## Finding the biaxial strain in the (100) plane that gives Ca2SiO4 (I4/mmm) its target mean nearest-neighbour distance

We want the biaxial strain in the (100) plane at which the mean nearest-neighbour distance of Ca2SiO4 (I4/mmm) comes to 1.9858 Å, give or take 0.0010 Å. Calculations with rigid-ion Morse in LAMMPS should tell us. For this study, runs are limited to -1, 0, +1 and +2 %, with nothing in between.

We start at +2 % and get 1.9944 Å.

So far the result is too high. We know that stretching a crystal usually moves its atoms apart, so that points to +1 % as the next setting. It gives 1.9863 Å. Good enough: it is inside the tolerance band around 1.9858 Å, so no further runs are needed.